### Biaxial strain in the (0001) plane required for a target basal-plane lattice thermal conductivity at 300 K of NaTlO2 (R-3m)

Calculations with PBEsol in VASP 6.6.1 determine the biaxial strain in the (0001) plane at which the basal-plane lattice thermal conductivity at 300 K of NaTlO2 (R-3m) comes to 7.47 W/(m K), within 0.08 W/(m K). Calculations are available only at -3, -2, -1 and 0 %.

First run: 0 %, with 6.29 W/(m K). The first run sat at one end of the settings and fell short of the target. Only one side is left to search, so -1 % comes next, with 6.90 W/(m K). The last two runs, joined by a straight line, reach the target at about -1.9 %. The run at -2 %, the nearest setting, yields 7.44 W/(m K). The result is within the tolerance, so the search stops here, after three runs.